This entry determines the biaxial strain in the (001) plane at which Ge2SiN4 (I-42d) attains a minimum direct gap of 4.20 eV, within a tolerance of 0.02 eV. The calculations use HSE06@PBE and were run in GPAW. Structural relaxation preceded these calculations and was carried out with PBEsol. Only the settings -3.6, -2.4, -1.2 and 0 % are accessible to calculation.

The search begins at 0 %, where the value obtained is 4.05 eV.

The search began at a setting at the edge of the range, where the value proved too low. This leaves settings on a single side, of which -1.2 % comes next. Its result is 4.21 eV.

This value lies within the tolerance, so no further runs are needed.

Interpolated between the runs, the exact target of 4.20 eV lies at approximately -1.13 %.